Which of these 14 crystals of space group I4_1/a has a volume per atom of 16.762 Å³, within 0.600 Å³? Each candidate is calculated in turn, with PBEsol in GPAW 26.7.0. For each candidate the mean atomic mass is available in advance:

<table>
<tr><th>candidate</th><th>mean atomic mass (u)</th></tr>
<tr><td>ZrHfS4</td><td>66.3</td></tr>
<tr><td>HfTiO4</td><td>48.4</td></tr>
<tr><td>LuNbS4</td><td>66.0</td></tr>
<tr><td>CaZnF4</td><td>30.2</td></tr>
<tr><td>HfGeO4</td><td>52.5</td></tr>
<tr><td>ZrSnO4</td><td>45.7</td></tr>
<tr><td>GeSnO4</td><td>42.6</td></tr>
<tr><td>ZrSiO4</td><td>30.6</td></tr>
<tr><td>ZrGeO4</td><td>38.0</td></tr>
<tr><td>SrWS4</td><td>66.6</td></tr>
<tr><td>WPbS4</td><td>86.5</td></tr>
<tr><td>BaWO4</td><td>64.2</td></tr>
<tr><td>In4Cu</td><td>104.6</td></tr>
<tr><td>ZrHfO4</td><td>55.6</td></tr>
</table>

Among crystals of space group I4_1/a, earlier results link the two properties. When the mean atomic mass is higher, the volume per atom is mostly larger. The choice follows this.

The first candidate is ZrHfS4. Its volume per atom comes out at 20.004 Å³.

Since the result is too high, the next candidate has a lower mean atomic mass. This is ZrHfO4, with 55.6 u. Its result: 10.967 Å³.

Draw a straight line through the last two results. The target falls at a mean atomic mass of roughly 62.5 u. Next: BaWO4, with 64.2 u. It gives 16.539 Å³.

The tolerance is met, so this is the crystal we wanted.